# Finding the biaxial strain in its plane that gives WMoSe2S2 (single layer) a chosen minimum direct gap

Our goal: tune the biaxial strain in its plane until the minimum direct gap of WMoSe2S2 (single layer) comes to 1.37 eV, to within 0.01 eV. Each run is a PBE calculation done in VASP. The list of possible settings is short: 0, +0.75, +1.5 and +2.25 %. Nothing outside that list can be run.

Starting at 0 %, we get 1.48 eV. Since the first run sat at one end of the range and its value was already too high, there is only one direction left to go. So we move to +1.5 %, which gives 1.37 eV. This is close enough to 1.37 eV, and we can stop after two runs.